# A search among crystals of space group F-43m for a given shear modulus

The question here is which of 8 crystals of space group F-43m has a shear modulus of 19.83 GPa, within 4.00 GPa, where the shear modulus is calculated with PBEsol in ABINIT one candidate at a time. Earlier calculations already give the formation energy of each candidate, as listed in the table below.

\begin{tabular}{lr}
\hline
candidate & formation energy (eV/atom) \\
\hline
SnSiO4 & -1.9882 \\
TaRuW2 & -0.0372 \\
LiMgRhSn & -0.5388 \\
LiMgAgSn & -0.2981 \\
TaW2Mo & -0.1145 \\
TaNbW2 & -0.0732 \\
TiSiO4 & -2.9465 \\
Li2ZnAl & -0.2215 \\
\hline
\end{tabular}

Earlier results for crystals of space group F-43m show that those with a higher formation energy mostly have a higher shear modulus, and this guides which candidate to try next.

The search begins with Li2ZnAl, at 40.73 GPa. Because the result is too high, we choose LiMgRhSn next, whose formation energy of -0.5388 eV/atom is lower. Its value is 47.23 GPa. The value for LiMgRhSn moved against the expected direction, so the formation energy is not all that counts here. We proceed with the remaining candidates. Because the result is too high, we choose SnSiO4 next, whose formation energy of -1.9882 eV/atom is lower. Its value is 22.19 GPa. This is within the tolerance, so SnSiO4 is the answer, with a value of 22.19 GPa.